For HfTi5Si6 (Pmmm), the aim is to find the pressure at which the lattice parameter a becomes 3.55 Å, within 0.01 Å. This was done with PBEsol, using GPAW. I should say that runs are possible at 0, 5, 10 and 20 GPa and at nothing in between.

The first setting tried was 10 GPa, and it gave 3.61 Å. Up to now the value is too high. It is known that pressure usually shortens the lattice parameters. Following that, the search moves on to 20 GPa, where the result is 3.56 Å. This result is close enough to 3.55 Å, so no further runs are needed. The search took two runs in total.